Problem: 13 crystals of space group Fd-3m are candidates for a density of 4.35 g/cm³, within 0.20 g/cm³. We calculate them one by one with PBEsol in the unnamed plane-wave code.

The mean atomic mass of each candidate is already known:

| candidate | mean atomic mass (u) |
|---|---|
| NaAg | 65.43 |
| SnS2 | 60.94 |
| TiS2 | 37.33 |
| Co | 58.93 |
| CsGa | 101.32 |
| KZn | 52.24 |
| Hf3N4 | 84.50 |
| NaTl | 113.69 |
| Ti2Co | 51.56 |
| MnO2 | 28.98 |
| Si3N4 | 20.04 |
| Zr3N4 | 47.10 |
| ZnCu | 64.46 |

Earlier results for crystals of space group Fd-3m show that a higher mean atomic mass mostly goes with a higher density. This guides the choice. Candidate 1 is Zr3N4, which gives 5.84 g/cm³. Too high, so the next pick has a lower mean atomic mass: MnO2, 28.98 u, giving 4.49 g/cm³. The search ends here: this crystal is the one sought, after two runs.